This section determines the pressure at which TiFe2BiO6 (R3) attains a maximum atomic spin moment of 3.53 μB, within 0.01 μB, using PBE calculations carried out in GPAW. Calculations are available at 0, 3, 6, 9 and 12 GPa and at no other settings.

At 3 GPa, the starting point, the result is 3.56 μB. This is too high. Since a single run does not show in which direction to move, a second run is made at 9 GPa. It gives 3.49 μB. Fitting a straight line to the last two runs gives an estimate of about 5.6 GPa for the target. With 6 GPa as the nearest available setting, the result is 3.53 μB. Since this falls within the tolerance, the search is complete.